## Electron affinity of AlN (wurtzite) as a function of thickness of a film with (10-10) faces

At which thickness of a film with (10-10) faces does the electron affinity of AlN (wurtzite) reach 3.12 eV, within 0.01 eV? PBE calculations in GPAW are used to find out. Only 5.4, 8.1, 10.8 and 13.6 Å can be used as settings for the runs.

Starting from 5.4 Å gives 3.16 eV. Since the first run, at the extreme setting, came out too high, the search can only move in one direction. 8.1 Å comes next and gives 3.12 eV. With the result this close to 3.12 eV, within the tolerance, no further runs are needed. The search took two runs.